### Finding a crystal with a given minimum direct gap among crystals that contain lead

Here is the question. Which of these 11 crystals that contain lead has a minimum direct gap of 2.603 eV, within 0.090 eV? We calculate the minimum direct gap one candidate at a time, with optB86b-vdW in VASP 6.6.1. First, the known values. Earlier calculations give each candidate's volume per atom, as listed here.

```
candidate           volume per atom (Å³)
MgPb5Te3Se3 (P3m1)                38.693
HfPbSO2 (P4/mmm)                  17.289
ZnPbS2 (P3m1)                     26.021
Pb3Se2S (P-3m1)                   28.243
Pb4TeSe3 (Pm-3m)                  30.545
TiPbSO2 (Amm2)                    15.780
ZnPbSe2 (P3m1)                    29.755
Pb4TeSeS2 (Pm)                    29.690
PbBr2 (Cmce)                      35.635
HfPbO3 (P4mm)                     14.211
PbZrO3 (P4mm)                     14.620
```

Earlier results for crystals that contain lead show a trend. Those with a larger volume per atom mostly have a smaller minimum direct gap. We use this to guide the choice.

1. We start with TiPbSO2. The result is 1.323 eV.
2. Below target. We go to HfPbO3, with its smaller volume per atom of 14.211 Å³, and get 2.650 eV.

This is close enough to 2.603 eV. So this crystal is the one we wanted.